## Matching the volume per atom of B4SbP3 (P-43m) to a target value through the biaxial strain in the (110) plane

The biaxial strain in the (110) plane at which the volume per atom of B4SbP3 (P-43m) reaches 13.727 Å³, within 0.030 Å³, is sought by calculations with PET-OMat-S in UPET 0.3.1. No settings other than 0, +1, +2 and +3 % were considered in the runs.

The first calculation, at 0 %, results in 13.248 Å³. So far the value is too low. +2 % is tried next, since stretching a crystal usually gives it more volume. It gives 13.709 Å³. The target is thus met within the tolerance after two runs.